### A crystal with the wanted minimum direct gap among crystals that contain aluminium

Goal: find which of 15 crystals that contain aluminium has a minimum direct gap of 3.1 eV, within 0.2 eV. Candidates are calculated one at a time with PBEsol+D3(BJ) in GPAW 26.7.0. The structures used here had been relaxed with PBEsol.

The mean atomic mass of each candidate is already known:

```
candidate	structure	mean atomic mass (u)
AlIn3As2P2	Cm	73
AlGa7N8	P3m1	39
Al7GaN8	Cm	23
Al2InAs3	P3m1	66
AlInAs2	R3m	73
AlAgO2	P6_3/mmc	42
Al3Ga5N8	P3m1	34
AlGa2As3	P3m1	65
AlBN2	P3m1	16
GaAlN2	Cm	31
Al3Ga2InSb6	Cm	89
LiAlO2	P4_12_12	16
AlGa2InS6	R3	47
AlP	zinc blende	29
AlHS2	Pnma	23
```

Among crystals that contain aluminium, a higher mean atomic mass has mostly gone with a smaller minimum direct gap in earlier results, and the choice follows this.

The first candidate is LiAlO2, with a minimum direct gap of 4.6 eV. Since the value is too high, we pick AlGa7N8, whose mean atomic mass is higher at 39 u. The result is 2.2 eV. Below target. The next candidate, Al7GaN8, has a lower mean atomic mass of 23 u and gives 3.8 eV. This is too high, so next is a crystal with a higher mean atomic mass: Al3Ga5N8, with 34 u. It gives 2.5 eV. A straight line through the last two results meets the target at a mean atomic mass of about 29 u, so we calculate AlP, the nearest remaining at 29 u, and get 3.2 eV. This crystal is therefore the one looked for. Search complete after five runs.